# Searching crystals of space group P6/mmm for a target density of states near the Fermi level

The task is to find, among 8 crystals of space group P6/mmm, a crystal whose density of states near the Fermi level is 1.02 states/eV per atom within 0.03 states/eV per atom. Calculations with LDA in GPAW treat one candidate after another. All structures were taken after a relaxation with PBE. Below, the mean atomic mass is listed for each candidate. These values are already known.

```
candidate  mean atomic mass (u)
YCo3B2                       48
HfCo3P2                      70
BaAs2                        96
LuCo3P2                      69
InC6                         27
InH2Cl                       38
ScCo3B2                      41
Zr                           91
```

Within crystals of space group P6/mmm, earlier results link a higher mean atomic mass to a higher density of states near the Fermi level in most cases. This points the search to the next candidate.

1. We begin with HfCo3P2. Its density of states near the Fermi level comes out as 0.95 states/eV per atom.
2. The last value is too low. A higher mean atomic mass points to Zr, at 91 u, which gives 1.01 states/eV per atom.

This crystal is therefore the one sought, and the search ends after two runs.